Among 13 crystals of space group P-3m1, the task is to find one with a longitudinal speed of sound of 6.46 km/s, within 0.07 km/s. Candidates were run with rigid-ion Morse in LAMMPS 22 Jul 2025, one by one. Below are the candidates with their mean atomic mass, a property known in advance.

```
candidate,mean atomic mass (u)
BaSr2Sn3O9,54
Zr2GeO6,39
MgNiO2,29
Sr2CaO3,44
Ba2CaSn3O9,54
Ba3Ti2SnO9,51
Mg3ZnSi2O8,23
Ba2SrSn3O9,57
BaSr2TiSn2O9,49
Ba3Zr2SnO9,57
Ba2CaTi3O9,40
BaSr2Ti3O9,40
Ba2SrZrTi2O9,46
```

For crystals of space group P-3m1, previous calculations suggest a simple rule: where the mean atomic mass is higher, the longitudinal speed of sound is mostly lower. The next candidate is picked accordingly.

The search begins with Mg3ZnSi2O8, which gives 7.00 km/s.

Above the target, so the search turns to a higher mean atomic mass. For MgNiO2, with a mean atomic mass of 29 u, the result is 7.97 km/s.

Contrary to the rule of thumb, MgNiO2 took the value further from the target. The mean atomic mass is evidently not the only factor, so the search carries on. Since the value is too high, the next candidate should have a higher mean atomic mass. That is Ba3Ti2SnO9, at 51 u, and it yields 6.55 km/s.

Too high, so we looked for a higher mean atomic mass. The choice is BaSr2Sn3O9, whose mean atomic mass is 54 u, and the result is 6.49 km/s.

That matches the target of 6.46 km/s, and the search ends with this crystal.